At which biaxial strain in the (100) plane does the volume per atom of ZrHfO4 (P-4m2) come to 11.53 Å³, within 0.03 Å³? We answer this with PBE calculations in VASP. Runs are available at -1.2, 0, +1.2 and +2.4 % and at no other setting.

We start at 0 % and obtain 11.38 Å³. The value so far is too low. Since stretching a crystal usually gives it more volume, the search moves to +2.4 %, which gives 11.72 Å³. Drawing a straight line through the last two results places the target near +1.1 %. We take +1.2 %, the nearest setting we can use, and obtain 11.55 Å³. The value is close enough to the target, so the search concludes after three runs.